# Screening sheets that contain molybdenum for a target work function

The search covers 12 sheets that contain molybdenum, with a target work function of 4.73 eV and a tolerance of 0.05 eV. The work function of one candidate at a time is calculated with PBE in GPAW 26.7.0. The mean nearest-neighbour distance of each candidate is known from earlier calculations and is listed below.

```json
[
  {"candidate": "ReWMo2Se8", "mean nearest-neighbour distance (Å)": 2.526},
  {"candidate": "ZrTaMoSe6", "mean nearest-neighbour distance (Å)": 2.606},
  {"candidate": "ZrTaMoS6", "mean nearest-neighbour distance (Å)": 2.482},
  {"candidate": "MoS2", "mean nearest-neighbour distance (Å)": 2.413},
  {"candidate": "HfMoSe4", "mean nearest-neighbour distance (Å)": 2.594},
  {"candidate": "MoTeSe", "mean nearest-neighbour distance (Å)": 2.617},
  {"candidate": "MoSnSe2S2", "mean nearest-neighbour distance (Å)": 2.501},
  {"candidate": "WMo3Te8", "mean nearest-neighbour distance (Å)": 2.744},
  {"candidate": "PtMoS4", "mean nearest-neighbour distance (Å)": 2.413},
  {"candidate": "ZrTaMoTe6", "mean nearest-neighbour distance (Å)": 2.792},
  {"candidate": "NbWMoS6", "mean nearest-neighbour distance (Å)": 2.425},
  {"candidate": "MoTeS", "mean nearest-neighbour distance (Å)": 2.530}
]
```

In earlier results for sheets that contain molybdenum, the work function is mostly smaller when the mean nearest-neighbour distance is larger. This relation is used to select the next candidate.

First, ZrTaMoTe6 is calculated. Its work function is 4.64 eV. With the result too low, the search turns to a smaller mean nearest-neighbour distance. WMo3Te8, with 2.744 Å, gives 4.53 eV. Against the rule of thumb, WMo3Te8 moved the result away from the target. The mean nearest-neighbour distance is therefore not the only factor, and the search goes on. With the result too low, the search turns to a smaller mean nearest-neighbour distance. MoTeSe, with 2.617 Å, gives 4.70 eV. This crystal therefore meets the criterion, and the search stops after three runs.